# Finding the biaxial strain in the (010) plane at which ZrHf2NbO8 (Amm2) reaches a wanted density

Here I determine the biaxial strain in the (010) plane at which ZrHf2NbO8 (Amm2) reaches a density of 8.644 g/cm³, within 0.010 g/cm³, by calculation with PET-OMAD-S in UPET. For the calculations, I am limited to -0.5, 0, +0.5 and +1 %.

My first calculation is at +1 %, and the result is 8.523 g/cm³. With the value too low, I use the fact that stretching a crystal usually lowers its density and pick +0.5 % next. This gives 8.574 g/cm³. The straight line through the last two runs crosses the target at about -0.19 %. I therefore calculate at 0 %, the nearest setting, which yields 8.625 g/cm³. That moved toward the target but fell short. I continue to -0.5 % and get 8.679 g/cm³. The target of 8.644 g/cm³ lies between the results for -0.5 % and 0 %, which are neighbouring settings, but neither result is within the tolerance. The closest is 0 %, with 8.625 g/cm³. A straight line between the two results reaches the target at about -0.18 %.